The question was which of 12 crystals of space group P6_3mc had an elastic constant C11 of 231.4 GPa, within 7.0 GPa. We calculated the elastic constant C11 one candidate at a time, with PET-OMat-S+D3(BJ) in UPET 0.3.1.

We started from earlier results. The table gives the formation energy for each candidate.

```
candidate  formation energy (eV/atom)
NbInC2                           0.60
ZnPbTe2                         -0.18
SiSnC2                           0.36
VInC2                            0.71
GaInSe2                         -0.50
GaSe                            -0.56
GaInS2                          -0.63
In3As2P                         -0.16
MoTeSe                          -0.46
GeSeS                           -0.24
TaInC2                           0.51
Al2SeS                          -0.77
```

Among crystals of space group P6_3mc, a higher formation energy had mostly gone with a higher elastic constant C11 in earlier results. We used this to choose.

The search began with Al2SeS, which gave 97.8 GPa. This was too low. We picked In3As2P, with a higher formation energy of -0.16 eV/atom. The result was 92.0 GPa. The value for In3As2P went the wrong way. Formation energy did not explain everything. We kept searching. Since the value is too low, VInC2 is calculated next for its higher formation energy of 0.71 eV/atom. The result is 226.6 GPa. This was the one. It met the target of 231.4 GPa, and the search ended after three runs.